# Finding a crystal with a target shear modulus among crystals that contain selenium

Among 10 crystals that contain selenium, we look for one whose shear modulus comes to 18.7 GPa, with a tolerance of 0.8 GPa. We compute the shear modulus candidate by candidate, using HSE06+D3(BJ) in the unnamed plane-wave code.

Each candidate's mean nearest-neighbour distance is known from earlier calculations. The values are as follows.

```
candidate,mean nearest-neighbour distance (Å)
GaInSeS2 (Cmc2_1),2.34
PH2SeC8F3 (P-1),1.34
Ga2SeS (Cm),2.35
GaSe (R3m),2.44
SeCO (R3m),1.33
Ga4SeS3 (Cm),2.33
Ga4Se3S (Cm),2.40
Ga2Se2S3 (C2/m),2.34
La2SeCl2F2 (R-3m),2.67
Ga2SeS4 (C2/m),2.28
```

For crystals that contain selenium, earlier results link a larger mean nearest-neighbour distance to a higher shear modulus in most cases, and this guides the choice.

For the first candidate, SeCO, we obtain 3.9 GPa.

With the result below the target, we turn to a larger mean nearest-neighbour distance. The candidate Ga2SeS4 has a mean nearest-neighbour distance of 2.28 Å and gives 19.2 GPa.

The search stops here, after two runs, because this crystal meets the target closely enough.